Search across 12 crystals of space group P-43m that contain carbon. Target Debye temperature: 842.92 K ± 30.00 K. Each candidate is run with PBEsol in VASP.

Candidates with their known mean atomic mass:

```
candidate   mean atomic mass (u)
Li4Al3GaC4                 18.87
WSi3C4                     39.52
GeC7                       19.59
Si7C                       26.08
Ti3SiC4                    27.47
W3SiC4                     78.46
Ge3C5                      34.74
TiSi3C4                    22.52
SiGe3C4                    36.75
Si3C5                      18.04
Si4GeC3                    27.63
SnC7                       25.35
```

For crystals of space group P-43m that contain carbon, a higher mean atomic mass has mostly gone with a lower Debye temperature in earlier results. That trend steers the selection.

Run 1, GeC7: 1421.74 K.

Result too high. Next candidate SiGe3C4, mean atomic mass 36.75 u, higher than before. Result 796.37 K.

Linear estimate: mean atomic mass near 35.47 u. Ge3C5, at 34.74 u, is nearest among those left and gives 858.73 K.

Match found after three runs: this is the crystal that was sought.